### Which biaxial strain in the (0001) plane gives K2SnBiAsS6 (P3) the wanted effective electron mass

Here is how I found the biaxial strain in the (0001) plane at which K2SnBiAsS6 (P3) has an effective electron mass of 0.63 mₑ, to within 0.01 mₑ. All runs were done with r2SCAN in GPAW. The settings open to us are 0, +1, +2 and +3 %, and no other values can be run.

At +2 %, the first calculation came out at 0.67 mₑ. The value was too high. A single run says nothing about the direction, so the second run went to +1 %, where the result was 0.64 mₑ. Since this lies within the tolerance, the search was complete after two runs.